We seek the share of Zr replaced by Hf at which Zr3SiO8 (P-43m) has a mean nearest-neighbour distance of 1.8930 Å, within 0.0004 Å. The calculations use r2SCAN in VASP 6.6.1. The search is limited to the settings 0, 16.7, 50, 83.3 and 100 %.

The search begins at 100 %. This gives 1.8918 Å. An extreme setting was tried first. The value there is too low. Only one direction is left open. Setting 83.3 % is run next. It yields 1.8921 Å. Right direction, too small a step. The next run goes further, to 50 %. It returns 1.8930 Å. This is within the tolerance. The search ends.